### Tuning the minimum direct gap of GaAlP2 (P3m1) through the biaxial strain in the (0001) plane

This search looks for the biaxial strain in the (0001) plane that gives GaAlP2 (P3m1) a minimum direct gap of 2.775 eV, within 0.030 eV. Each run is a calculation with HSE06@PBE in GPAW 26.7.0. A separate method, PBEsol, was used to relax the structures first. The calculations could be run only at -2, -1, 0, +1 and +2 %.

We start at 0 %. The result is 2.450 eV.

This falls short of the target. With only one run, the right direction is unknown. A second run at -1 % gives 2.615 eV.

The last two runs define a straight line. It hits the target at roughly -2.0 %. At -2 %, the nearest setting, the value is 2.756 eV.

This meets the target closely enough, and the search ends.

Here are all the runs, in the order they were carried out.

| strain (%) | minimum direct gap (eV) |
|---|---|
| 0 | 2.450 |
| -1 | 2.615 |
| -2 | 2.756 |